Screening germanium vacancies for a chosen value of the defect formation energy

The task is to find, among 11 germanium vacancies, a crystal whose defect formation energy is 7.7 eV to within 0.4 eV. Candidates are computed one by one with PBEsol in the unnamed code.

From earlier calculations, the candidates have these values of outward shift of the neighbours:

```
candidate    crystal structure                                                                             defect  mean outward shift of neighbours (Å)
GeC                       P3m1                                         Ge vacancy (site 3 of 5), cell of 29 atoms                                  0.20
PdPt3Si2Ge2                 Pm                         Ge vacancy (next to 1 Pd, 5 Pt and 2 Si), cell of 31 atoms                                 −0.03
SiGe5N8                     Pm                                         Ge vacancy (site 1 of 5), cell of 27 atoms                                  0.07
Si5Ge7Sn2                 Imm2                                         Ge vacancy (site 2 of 4), cell of 27 atoms                                 −0.46
Ge2Sn3C                   P3m1                                         Ge vacancy (site 2 of 2), cell of 23 atoms                                 −0.44
Ge2TeS                      Cm  Ge vacancy (site 2 of 2), −2% biaxial strain in the (100) plane, cell of 35 atoms                                  0.06
Ti6SiGe2                 P-62m                                                       Ge vacancy, cell of 53 atoms                                 −0.05
Ge3Sn                     P3m1                                        Ge vacancy (next to 4 Ge), cell of 35 atoms                                 −0.58
Ge11Pb                    P3m1                                        Ge vacancy (site 5 of 11), cell of 47 atoms                                 −0.28
Sr3GeO5                  P-43m                                                       Ge vacancy, cell of 35 atoms                                  0.40
RhGe                     P2_13                                                       Ge vacancy, cell of 31 atoms                                 −0.05
```

Earlier results for germanium vacancies show that those with a larger outward shift of the neighbours mostly have a higher defect formation energy. This guides the choice of the next candidate.

The first candidate is the Ge vacancy in RhGe, with a defect formation energy of 0.8 eV.

That is too low, so next we take a crystal with a larger outward shift of the neighbours: the Ge vacancy in Sr3GeO5, whose outward shift of the neighbours is 0.40 Å. It gives 10.2 eV.

A straight line through the last two results puts the target at an outward shift of the neighbours of about 0.28 Å. Of the candidates left, the Ge vacancy in GeC comes nearest (0.20 Å), and it gives 7.7 eV.

Since the result lies within the tolerance, this is the crystal sought and no further candidates need checking.